**How I found the biaxial strain in the (0001) plane for a chosen mean nearest-neighbour distance in Hf2V3N5 (R-3m)**

I wanted to find the biaxial strain in the (0001) plane at which Hf2V3N5 (R-3m) has a mean nearest-neighbour distance of 2.113 Å, give or take 0.001 Å, and used PBEsol in VASP to get there. My runs are limited to -0.8, 0, +0.8 and +1.6 %, with nothing in between.

I started at -0.8 % and got 2.108 Å. So far the value is too low. We know that stretching a crystal usually moves its atoms apart, so the next setting I tried was +0.8 %. It gave 2.121 Å. Fitting a straight line to the last two points puts the target near -0.18 %, so I ran the closest available setting, 0 %, and got 2.115 Å. So the search ends without a match. The neighbours -0.8 % and 0 % straddle 2.113 Å, and neither is close enough. I would report 0 %, which gave 2.115 Å, and note that a linear estimate places the target near -0.23 %.